We search 12 crystals that contain selenium for one with a minimum direct gap of 3.255 eV to within 0.050 eV, running rev-vdW-DF2 calculations in Quantum ESPRESSO one candidate at a time.

The table below gives the known mean atomic mass of each candidate.

| candidate | structure | mean atomic mass (u) |
|---|---|---|
| Pb4SeS3 | P4/mmm | 125.49 |
| ZnSnTeSe | P-6m2 | 97.67 |
| ZnSe | P4/nmm | 72.18 |
| GeBiSbSe4 | Cm | 102.75 |
| HfSnSe2S2 | P3m1 | 86.54 |
| InSe | P-6m2 | 96.90 |
| Sn5Se7S3 | P3m1 | 82.84 |
| Mo4Se7S | Pm | 80.72 |
| Mo4Te4Se3S | Pm | 96.93 |
| Ge8Te4Se3S | Pm | 85.03 |
| H2SeO4 | P2_12_12_1 | 20.71 |
| Ga4TeSe2S | Cm | 74.56 |

Earlier results for crystals that contain selenium show that those with a higher mean atomic mass mostly have a smaller minimum direct gap. We use this to guide the choice. The search begins with HfSnSe2S2, which gives 0.924 eV. Since the result is below the target, we pick a crystal with a lower mean atomic mass, namely H2SeO4 (20.71 u). It gives 3.233 eV. That meets the target of 3.255 eV, and this crystal is the one we were after.